The aim is to find the biaxial strain in the (001) plane at which the volume per atom of GaIn7As8 (Pm) reaches 26.0 Å³, within 0.1 Å³. This is determined by calculations with LDA in VASP. Results may be obtained at -2.25, -1.5, -0.75 and 0 %, but not at intermediate or other settings.

A first calculation at 0 % gives a value of 26.8 Å³. At this stage the result was too high. It is known that stretching a crystal usually gives it more volume. Accordingly, the search moved to -1.5 %, where the calculated value was 26.3 Å³. A linear estimate from the last two runs places the target near -2.40 %. The closest available setting is -2.25 %, which gives 26.0 Å³. As this is within the tolerance of the target value, no further runs were made. The search required three runs.